## Finding the pressure at which LiZnSb (P6_3mc) reaches a target density

The aim was to find the pressure that brings the density of LiZnSb (P6_3mc) to 5.31 g/cm³, within a tolerance of 0.03 g/cm³, on the basis of PBE calculations carried out in VASP. Runs can be carried out only at 0, 1.5, 3 and 6 GPa, with no intermediate settings.

We began at 3 GPa, which yields 5.47 g/cm³. It is known that pressure raises the density. As the value reached so far is too high, the search moves to the side this points to, where 1.5 GPa gives 5.33 g/cm³. The result lies close enough to 5.31 g/cm³ to fall within the tolerance, and no further runs are needed.